The aim is to find the biaxial strain in the (0001) plane at which Mo4Te7Se (P3m1) has a mean nearest-neighbour distance of 2.7014 Å, to within 0.0005 Å. Each run uses rev-vdW-DF2 in VASP 6.6.1. Only the settings 0, +0.5, +1 and +1.5 % can be computed.

Run one is made at +0.5 % and gives 2.7050 Å. It is established that stretching a crystal usually moves its atoms apart. With the value so far too high, the search continues at 0 %. The result is 2.7017 Å. This meets the tolerance. The search is complete.